The aim is a density of 4.16 g/cm³ for ScN (rock salt), within 0.02 g/cm³, by changing the biaxial strain in the (001) plane. Each setting was calculated with PBE, using VASP 6.6.1. Since the calculations can only be done at -3, -1.5, 0, +1.5 and +3 %, the question really comes down to which of these settings gets closest.

Starting at 0 %, the value is 4.25 g/cm³. The current result is too high, and stretching a crystal usually lowers its density. Putting those two together, the next setting to try was +3 %. It gave 4.06 g/cm³.

Drawing a straight line through the last two results puts the target at roughly +1.4 %. The closest setting I could use is +1.5 %, and it gives 4.15 g/cm³. This is close enough to the target of 4.16 g/cm³, and the search ends after three runs.